The density of 10 crystals of space group R3m is calculated one candidate at a time, with PBEsol in VASP 6.6.1, until one reaches 7.45 g/cm³ within 0.20 g/cm³. The mean atomic mass of each candidate is already known:

```
candidate    mean atomic mass (u)
NbPb2B                        130
HfTiSiC                        67
Mg2Zn2CdSe5                    69
LaYCO                          64
Cu5SeS4                        52
Sc4ZnCdO8                      35
ScH3C3O6                       14
Sc2Hf3PC4                      70
Ga4InSb3P2                     82
Y2ScAlN4                       38
```

Among crystals of space group R3m, those with a higher mean atomic mass have mostly had a higher density in earlier results, and the search uses this. First candidate: Mg2Zn2CdSe5. Its density comes out as 4.55 g/cm³. The result lies below the target, so NbPb2B is tried next, as its mean atomic mass is higher (130 u). It gives 10.38 g/cm³. The value lies above the target, so Ga4InSb3P2 is chosen for its lower mean atomic mass, 82 u. It yields 5.21 g/cm³. No crystal met the search. The wanted mean atomic mass, inferred from the results and the rule guiding the search, lies between 82 u and 130 u. No remaining candidate has a value in that range. The result nearest to it was Ga4InSb3P2's, 5.21 g/cm³.